To locate the shear strain between [100] and [001] giving a mean nearest-neighbour distance of 2.057 Å (within 0.001 Å) for ZrHfO4 (Pmmn), a series of PET-MAD-S 1.6 calculations was run in UPET. The grid of settings comprised 0, +2.25, +4.5 and +6.75 % only.

The search began at 0 %, where the value was 2.064 Å. Since the result from the extreme setting used first was too high, all remaining candidates lay on one side of it. The run with +2.25 % followed and yielded 2.061 Å.

A linear estimate from the last two runs placed the target near +5.2 %, so the next run was made at +4.5 %, the closest available setting. It gave 2.057 Å. With this result inside the tolerance, the search ended.